Calculations with PBEsol in Quantum ESPRESSO are used to locate the share of Ga replaced by In at which GaP (zinc blende) has a band gap of 0.74 eV, within 0.04 eV. Calculations are available only at 0, 25, 50, 75 and 100 %.

A first calculation at 100 % yields 0.56 eV. A value that is too low at the extreme setting of the range leaves only one direction open. The search continued with 50 % and obtained 0.91 eV.

From a linear estimate through the last two points, the target lies at about 74 %. The next run therefore uses 75 % and gives 0.76 eV. This lies within the tolerance, and the search ends after three runs.

Every run mentioned above appears in the following table, ordered as the runs were carried out.

| share replaced (%) | band gap (eV) |
|---|---|
| 100 | 0.56 |
| 50 | 0.91 |
| 75 | 0.76 |